### A crystal with the wanted volume per atom among crystals of four elements

The task is to find, among 10 crystals of four elements, one whose volume per atom is 12.36 Å³, within 0.50 Å³. I calculate candidates one by one with SevenNet-l3i5 in SevenNet.

The table below lists the mean atomic mass of each candidate, which is already known.

```
candidate    structure  mean atomic mass (u)
Ba4ZrHf3O12      Im-3m                    68
BaSrHf2O6       P4/mmm                    68
ZrHfCd2O6        Fm-3m                    59
Ga2In2SbP3          Cm                    73
AlCuAgPt          Pmmm                    98
Sr2NiWO6          I4/m                    51
Mn2Cd2Te3Se       P3m1                   100
Hg3PbTe2Se2         Pm                   153
Hf2NbAlO8          I-4                    50
V2ZnP4O14          P-1                    25
```

Earlier results for crystals of four elements show that those with a higher mean atomic mass mostly have a larger volume per atom, and I use that to guide the choice.

The first candidate is Hg3PbTe2Se2, with a volume per atom of 36.26 Å³. Since the result lies above the target, I pick Hf2NbAlO8, whose mean atomic mass is lower at 50 u. It gives 10.75 Å³. The linear estimate from the last two results points to a mean atomic mass of about 57 u. ZrHfCd2O6 is nearest among those left, with 59 u, and comes out at 14.09 Å³. Going by a straight line through the last two results, the target lies near a mean atomic mass of 54 u. The closest remaining candidate is Sr2NiWO6, at 51 u, which gives 12.80 Å³. That is within the tolerance, so this is the crystal the search was for.